### Finding the biaxial strain in the (10-10) plane that gives WC (WC type) a target minimum optical phonon frequency

We want the biaxial strain in the (10-10) plane at which WC (WC type) has a minimum optical phonon frequency of 555 cm⁻¹, give or take 4 cm⁻¹. The runs below use r2SCAN in the unnamed code. You can't pick an arbitrary value here. Runs are possible only at 0, +0.75, +1.5 and +2.25 %.

The first run, at 0 %, gives 569 cm⁻¹. Too high on the first try, and that try was already at one end of the range. So the remaining candidates all lie on one side, and the next run uses +1.5 %, giving 525 cm⁻¹. From the last two results, a straight line hits the target at roughly +0.48 %. The nearest setting, +0.75 %, gives 547 cm⁻¹. So the search finishes without a setting that works. The target 555 cm⁻¹ lies between the values for the adjacent settings 0 % and +0.75 %, and neither is within tolerance. +0.75 % is the nearer of the two at 547 cm⁻¹. Drawing a straight line between them gives an estimate of about +0.48 %.

Here is the full list of runs, in the order I ran them:

```json
[
  {"strain (%)": 0, "min. optical phonon at Γ (cm⁻¹)": 569},
  {"strain (%)": 1.5, "min. optical phonon at Γ (cm⁻¹)": 525},
  {"strain (%)": 0.75, "min. optical phonon at Γ (cm⁻¹)": 547}
]
```